# Minimum direct gap across crystals that contain germanium: finding a suitable candidate

Using SCAN in VASP 6.6.1, we calculate the minimum direct gap of 12 crystals that contain germanium one by one until we find a value within 0.10 eV of 0.56 eV. Keep in mind that the geometries come from an earlier relaxation with PBE. We already have the mean atomic mass for all candidates, as listed here.

```
candidate  structure  mean atomic mass (u)
Si2GeN4           Pm                 26.40
ZnGeN2          R-3m                 41.51
Si4Ge           C2/m                 36.99
Zr2HfGeO8         P1                 46.80
Si5Ge           Imm2                 35.51
GeO2              Cc                 34.88
GeTe             R3m                100.11
SiGeSn2O8       Cmmm                 38.84
Si3Ge             Cm                 39.22
HfSi2GeO8       P2/m                 36.27
GeSn3O8         P2/m                 46.40
SiGe             R3m                 50.36
```

We rely on a trend seen earlier for crystals that contain germanium: where the mean atomic mass is higher, the minimum direct gap is mostly smaller. This helps decide which candidate comes next. We start with SiGeSn2O8. It gives 1.63 eV. To bring the value down toward the target, we try a higher mean atomic mass. SiGe, at 50.36 u, gives 0.65 eV. This crystal falls within the tolerance of the target, so the search ends with it.